We look for the strain along [0001] under uniaxial stress that brings the volume per atom of AlGa2N3 (P3m1) to 10.99 Å³, within 0.01 Å³, calculating each setting with LDA in CP2K 2026.2. We can only run the calculations at 0, +0.8, +1.6 and +2.4 %.

We start at +2.4 % and get 11.05 Å³. Because stretching a crystal usually gives it more volume and the current value is too high, the next setting to try is +0.8 %. This yields 10.93 Å³.

A straight line through the last two runs reaches the target at about +1.60 %. The nearest available setting is +1.6 %, which gives 10.99 Å³. That result is close enough to the target of 10.99 Å³, and we stop after three runs.